## Crystals of space group P-6m2 that contain nitrogen: selection by lattice parameter a

A search was made among 9 crystals of space group P-6m2 that contain nitrogen for a lattice parameter a of 3.2894 Å, within 0.0100 Å, with each candidate calculated in turn using r2SCAN+rVV10 in VASP 6.6.1. The following table gives the mean atomic mass of each candidate, which was known before the search began.

```
candidate  mean atomic mass (u)
ZrTiN2                    41.78
Ga2BrN                    58.34
ScV2BrN2                  42.46
ZrCrN2                    42.81
ZnSnN2                    53.03
Al2IN                     48.72
Ga2IN                     70.09
Al2B2AsN3                 24.07
In2IN                     92.64
```

Earlier results for crystals of space group P-6m2 that contain nitrogen showed that those with a higher mean atomic mass mostly had a larger lattice parameter a, and this guided the choice of candidates. The search began with ScV2BrN2, which gave a lattice parameter a of 3.1045 Å. The value lay below the target, so the search moved to a higher mean atomic mass. For Ga2BrN, with 58.34 u, the calculation gave 3.2827 Å. This result identified the crystal that had been sought, after two runs.